The aim was to find, among 12 crystals with the wurtzite structure, a crystal with a volume per atom of 16.6 Å³ within 0.8 Å³. Calculations used PET-OMAD-S in UPET 0.3.1, one candidate after another. The table lists the mean atomic mass of each candidate, which was already known.

```json
[
  {"candidate": "GaP", "mean atomic mass (u)": 50.3},
  {"candidate": "ZnS", "mean atomic mass (u)": 48.7},
  {"candidate": "SiGe", "mean atomic mass (u)": 50.4},
  {"candidate": "TaN", "mean atomic mass (u)": 97.5},
  {"candidate": "GeSe", "mean atomic mass (u)": 75.8},
  {"candidate": "MgTe", "mean atomic mass (u)": 76.0},
  {"candidate": "CdS", "mean atomic mass (u)": 72.2},
  {"candidate": "NiSe", "mean atomic mass (u)": 68.8},
  {"candidate": "GaBi", "mean atomic mass (u)": 139.4},
  {"candidate": "ZnTe", "mean atomic mass (u)": 96.5},
  {"candidate": "AlN", "mean atomic mass (u)": 20.5},
  {"candidate": "BeTe", "mean atomic mass (u)": 68.3}
]
```

Among crystals with the wurtzite structure, a higher mean atomic mass mostly goes with a larger volume per atom, according to earlier results. This trend guided the search.

The first candidate is BeTe. Its volume per atom is 22.1 Å³.

The value is too high. The next candidate, ZnS, has a lower mean atomic mass of 48.7 u and gives 19.2 Å³.

A straight line through the last two results puts the target at a mean atomic mass of about 31.1 u. Of the remaining candidates, AlN comes nearest (20.5 u). It gives 10.5 Å³.

The search ends here with no result. The mean atomic mass sought lies between 20.5 u and 48.7 u, as follows from the computed values and the search rule. None of the uncomputed candidates falls in this window. The closest result remains that of ZnS, at 19.2 Å³, against a target of 16.6 Å³.